Runs with rMS-RPBEl in VASP are used to find the shear strain between [110] and [001] at which ZrNbN2 (P4/mmm) reaches a Fermi velocity of 8.35 ×10⁵ m/s. A deviation of up to 0.01 ×10⁵ m/s is accepted. Calculations are available only at 0, +1.12, +2.25 and +3.38 %.

The first run is at 0 %. It gives 8.41 ×10⁵ m/s.

The first run used an extreme setting. Its value was too high. Only settings on one side remain. The next run uses +2.25 %. It gives 8.35 ×10⁵ m/s. This is within the tolerance. The search ends here.